# Choosing the biaxial strain in the (001) plane to tune the mean nearest-neighbour distance of In3SbAsP (Pm)

Question: which biaxial strain in the (001) plane gives In3SbAsP (Pm) a mean nearest-neighbour distance of 2.6406 Å, to within 0.0020 Å? Runs with VASP at the r2SCAN level settle it. We can run at -2, -1, 0, +1 and +2 % and at no other setting.

First result: 2.6293 Å, at 0 %.
Because stretching a crystal usually moves its atoms apart, a result that is too low points to +2 %. That run gives 2.6496 Å.
A linear estimate from the last two runs puts the target at about +1.1 %, so we run the closest setting, +1 %, and get 2.6399 Å.
The target, 2.6406 Å, is met within tolerance, and the search ends.